The task is to find, among 13 crystals of space group I-42m that contain tellurium, one with a density of 7.201 g/cm³, within 0.100 g/cm³. Candidates are calculated one by one with PBE in VASP 6.6.1.

The mean atomic mass of each candidate is already known:

| candidate | mean atomic mass (u) |
|---|---|
| Sb2Te4O | 110 |
| GeSb2Te4 | 118 |
| Be3CdTe4 | 81 |
| CdSnBi2Te4 | 145 |
| YbCu2Te4 | 116 |
| Zr2CdSnTe4 | 115 |
| MgCd3Te4 | 109 |
| Zn3BeTe4 | 89 |
| CdGeTe4Br2 | 107 |
| BeTeS4 | 44 |
| BeHg3Te4 | 140 |
| MgNi3Te4 | 89 |
| Zr2NbTe4 | 112 |

Earlier data on crystals of space group I-42m that contain tellurium help here. Those with a higher mean atomic mass tend to have a higher density. So the mean atomic mass points to the next candidate.

Start with Be3CdTe4. Result: 5.240 g/cm³.

Too low. Next comes a crystal with a higher mean atomic mass, GeSb2Te4 (118 u). Result: 4.676 g/cm³.

The result for GeSb2Te4 moved away from the target. This goes against the rule of thumb. So the mean atomic mass is not all that counts. The search goes on. Since the result is too low, the next candidate has a higher mean atomic mass. This is CdSnBi2Te4, with 145 u. Its result: 7.862 g/cm³.

A straight line through the last two results puts the target at a mean atomic mass of about 139 u. Of the candidates left, BeHg3Te4 comes nearest, at 140 u. It gives 7.141 g/cm³.

This is the crystal that was sought.